### Search for a target electron affinity among films with (10-10) faces

This search aims to identify, among 9 films with (10-10) faces, one whose electron affinity equals 4.1 eV within 0.1 eV. The electron affinity of each candidate is computed individually with PBEsol+D3(BJ) in GPAW 26.7.0. Prior to these calculations, the structures had been relaxed with PBEsol.

The table below lists the band gap of each candidate, as obtained in earlier calculations.

| candidate | crystal structure | film | band gap (eV) |
|---|---|---|---|
| GaSb(10-10) | wurtzite | 3.7 Å | 1.27 |
| Ga3Sb2As(10-10) | – | 11 Å, As at the surface | 0.64 |
| Ga3Sb2P(10-10) | – | 11 Å, P at the surface | 0.43 |
| AlAs(10-10) | wurtzite | 10.4 Å | 1.51 |
| ZnBe3Cd2Te3Se3(10-10) | P31m | 18.3 Å | 1.58 |
| SiC(10-10) | P6_3mc | 10.7 Å, H-capped | 2.53 |
| MgO(10-10) | wurtzite | 11.4 Å | 2.78 |
| GaInO3(10-10) | P6_3/mmc | 5.8 Å | 1.32 |
| GaN(10-10) | wurtzite | 11.0 Å | 1.71 |

For films with (10-10) faces, the electron affinity is mostly smaller where the band gap is larger, according to earlier results. This relation informs the selection.

The first crystal taken up is SiC(10-10), and its electron affinity is found to be 2.3 eV. Since the value falls short of the target, the next candidate should have a smaller band gap. The calculation for Ga3Sb2As(10-10), whose band gap is 0.64 eV, gives 4.1 eV. With this result inside the tolerance, the search identifies this crystal as the one sought.